**Worked example: a target maximum zone-centre phonon frequency without LO shift among crystals that contain iron**

Task: search 13 crystals that contain iron for a maximum zone-centre phonon frequency without LO shift of 819.6 cm⁻¹ within 2.0 cm⁻¹, running rigid-ion Morse in LAMMPS 22 Jul 2025 for one candidate at a time. Below, bulk modulus for each candidate, taken from earlier calculations.

| candidate | bulk modulus (GPa) |
|---|---|
| ScFeO3 (R32) | 221.2 |
| CrFeO3 (R32) | 233.3 |
| AlFeO3 (R32) | 253.2 |
| BaTiFe2O6 (R3) | 153.1 |
| Cr3FeO6 (R3) | 235.5 |
| SrTiFe2O6 (R3) | 167.3 |
| BaZrFe2O6 (R3) | 147.0 |
| CrFe3O6 (R3) | 231.4 |
| CaMgFe4O8 (R3m) | 173.9 |
| Zr2FeCuO6 (R3) | 149.7 |
| CrFeO3 (R3c) | 233.4 |
| BaFe2SnO6 (R3) | 147.6 |
| CaZnFe4O8 (R3m) | 181.1 |

Guide: in earlier results for crystals that contain iron, the maximum zone-centre phonon frequency without LO shift is mostly higher where the bulk modulus is higher. The search begins with BaFe2SnO6, giving 802.0 cm⁻¹. The result is below the target, so we move to a higher bulk modulus and take CaMgFe4O8, at 173.9 GPa. Result: 819.2 cm⁻¹. This is the one looked for. It agrees with 819.6 cm⁻¹ within the tolerance.